Our task is to locate the biaxial strain in the (0001) plane that brings the volume per atom of Al3GaS6 (R3) to 17.65 Å³, within 0.03 Å³, by means of PBE calculations in Quantum ESPRESSO. The search is restricted to the settings at which runs can be performed, namely -0.8, 0, +0.8 and +1.6 %.

The first run, at +1.6 %, gives 18.24 Å³.

Because stretching a crystal usually gives it more volume, a result that is too high tells us on which side of the current setting to look. The next run uses +0.8 % and yields 18.04 Å³.

A linear estimate from the last two results places the target near -0.76 %. We therefore run at -0.8 %, the nearest setting available, and obtain 17.64 Å³.

The result therefore meets the target within the tolerance. In total, three runs were needed.